# Looking through crystals that contain sodium for a set value of mean nearest-neighbour distance

Our target is a mean nearest-neighbour distance of 2.010 Å, within 0.030 Å, among 10 crystals that contain sodium. The mean nearest-neighbour distance is calculated one crystal at a time with PBEsol in VASP.

For each candidate we already know the mean atomic mass, shown in the table below.

```
candidate  structure  mean atomic mass (u)
Na2MgSe2        Ibam                    46
Na2CuBr3       P-3m1                    58
Na3PSe4      P-42_1c                    52
NaTlCl3        Fm-3m                    67
NaLiB2C2       P-6m2                    13
NaZr2GaO6     P4/mmm                    37
Na2VBiO6          R3                    40
Na2LiF6         P321                    19
Na2ZnPbO4     C222_1                    48
KNa2IrF6       Fm-3m                    39
```

The choice is guided by earlier results for crystals that contain sodium, in which those with a higher mean atomic mass mostly have a larger mean nearest-neighbour distance.

The first candidate, Na2ZnPbO4, comes out at 2.050 Å. Too high, so we move to a lower mean atomic mass and try Na2VBiO6 (40 u), which gives 1.997 Å. That does it: Na2VBiO6 gives 1.997 Å, within tolerance, after two runs.